For Si7GeSn2 (Cm), the biaxial strain in the (010) plane is varied until the in-plane stress comes to 1.78 GPa within 0.30 GPa. Runs use VASP with PBE. Runs are possible only at -2, -1, +1 and +2 %.

The search starts at -1 % with a result of -1.66 GPa.

It is known that more stretching needs more tensile stress. As the value so far is too low, +1 % is chosen next and yields 1.58 GPa.

Result at +1 %: 1.58 GPa. This meets the target, and the search ends after two runs.